**ScInN2 (R-3m): minimum direct gap as controlled by biaxial strain in the (0001) plane**

Using PBE in GPAW, the biaxial strain in the (0001) plane was adjusted from run to run to bring the minimum direct gap of ScInN2 (R-3m) to 1.988 eV, within 0.030 eV. Before these calculations, all geometries had been optimised using PBEsol. The available settings are limited to 0, +1.2, +2.4 and +3.6 %.

At 0 %, the starting point, the result is 2.593 eV. The first run used a setting at one end of the available range, and its value was too high. Only settings on one side therefore remain, and the next is +1.2 %, which gives 2.402 eV. On a straight-line estimate the target falls at about +3.8 %, so the next run is at the nearest setting, +3.6 %. It gives 1.981 eV. This is within the tolerance of the target, so the search ends here.